Which of 8 crystals of space group P6/mmm has a density of states near the Fermi level of 1.236 states/eV per atom, to within 0.010 states/eV per atom? To answer this, candidates are calculated one after another with RPBE, using GPAW 26.7.0. Before the present calculations, PBE had been used to relax the crystal structures. The known values of mean atomic mass for the candidates are collected in the table below.

```
candidate	mean atomic mass (u)
LaRu3Pb2	143
FeGe	64
Nb	93
Ti	48
Zr	91
LaOs3Pb2	187
Ta	181
LaFe3Sn2	91
```

Earlier results for crystals of space group P6/mmm show that those with a higher mean atomic mass mostly have a higher density of states near the Fermi level, and this guides the choice of candidates.

The search started from Nb, for which the calculated density of states near the Fermi level is 1.005 states/eV per atom. Since the value falls short of the target, the next candidate was chosen with a higher mean atomic mass. This is LaOs3Pb2, at 187 u, and the result was 1.240 states/eV per atom. The result matches the target of 1.236 states/eV per atom, so this is the crystal that was looked for.